Matching a wanted minimum direct gap across films that contain selenium

Which of 10 films that contain selenium has a minimum direct gap of 2.14 eV, within 0.08 eV? We calculate the minimum direct gap for one candidate at a time, with PBEsol in VASP.

Earlier work gives us the mean nearest-neighbour distance for all candidates. The table collects them.

```
candidate,crystal structure,film,mean nearest-neighbour distance (Å)
Cd5Te4Se(11-20),R3m,9.1 Å,2.72
SnPb2Te2Se(10-10),P-3m1,15.4 Å,2.99
Bi2TeSe(11-20),R-3m,4.7 Å,2.74
Sn4PbSe5(110),I4/mmm,6.0 Å,2.74
Hf3Sn3Se2S10(110),–,"8 Å, Se at the surface",2.45
MgCd2HgSe4(010),Cm,4.3 Å,2.54
ZnHgSeS(11-20),P3m1,4.1 Å,2.33
Zn3SeS2(11-20),R3m,7.7 Å,2.29
Mg4TeSeS2(11-20),P3m1,4.2 Å,2.43
Zn3TeSeS(100),Imm2,6.1 Å,2.38
```

We draw on earlier results for films that contain selenium. In these, a larger mean nearest-neighbour distance mostly means a smaller minimum direct gap. That steers the choice.

Sn4PbSe5(110) goes first. It gives 0.56 eV. Below the target. Next comes Zn3TeSeS(100), with a smaller mean nearest-neighbour distance of 2.38 Å. It gives 1.52 eV. The result lies below the target. The next candidate needs a smaller mean nearest-neighbour distance. We take Zn3SeS2(11-20) (2.29 Å) and get 2.42 eV. A straight line through the last two results puts the target at a mean nearest-neighbour distance of about 2.32 Å. ZnHgSeS(11-20) comes nearest among those left, with 2.33 Å. It gives 2.09 eV. So this crystal is the one we want. The search ends.